The aim is to find the pressure at which Ta3Si5 (P4/mmm) has a lattice parameter c of 7.27 Å, to within 0.01 Å. Calculations use r2SCAN in VASP 6.6.1. The available settings are 0, 5, 10 and 15 GPa. No other settings can be run.

At 0 GPa, the first run gives 7.39 Å.

So far the value is too high. We know that pressure usually shortens the lattice parameters. The search therefore moves to 10 GPa and obtains 7.30 Å.

Drawing a straight line through the last two results gives about 13.3 GPa. At 15 GPa, the nearest setting, the result is 7.27 Å.

The result meets the target of 7.27 Å within the tolerance. The search ends after three runs.

Table of all runs, in the order carried out:

```
pressure (GPa)  c (Å)
0                7.39
10               7.30
15               7.27
```